We now seek, among 13 crystals that contain lithium, a crystal with an effective hole mass of 0.757 mₑ, allowing 0.040 mₑ. The effective hole mass is obtained with rev-vdW-DF2 in CP2K for one candidate after another. Previous calculations provide the band gap for all candidates. They are shown in the table that follows.

| candidate | structure | band gap (eV) |
|---|---|---|
| LiCSN | R3m | 4.2 |
| LiGaSe2 | I-42d | 1.9 |
| LiZnPTeSe3 | P1 | 0.9 |
| LiGaS2 | I-42d | 2.8 |
| LiAuH2S2 | Pm | 0.7 |
| BaLiSb | P-6m2 | 0.6 |
| LiBS2 | I-42d | 2.4 |
| LiZnPSe4 | I-4 | 1.3 |
| RbLi3I4 | Pm-3m | 3.2 |
| LiI | rock salt | 4.1 |
| LiGaSeS | I2_12_12_1 | 2.3 |
| LiInSeS | I2_12_12_1 | 1.7 |
| Li2SiO3 | Cmc2_1 | 5.1 |

Among crystals that contain lithium, a larger band gap has mostly gone together with a larger effective hole mass in earlier results, and the search makes use of this.

For LiGaSeS, the first candidate, the calculation gives an effective hole mass of 0.516 mₑ. This is too low, so the next candidate should have a larger band gap: LiGaS2, with a band gap of 2.8 eV. It gives 0.585 mₑ. A linear estimate from the last two results places the target near a band gap of 4.0 eV. The closest candidate left is LiI, with 4.1 eV. It yields 0.819 mₑ. This is too high, so the next candidate should have a smaller band gap: RbLi3I4, with a band gap of 3.2 eV. It gives 0.745 mₑ. This crystal is therefore the one we were looking for.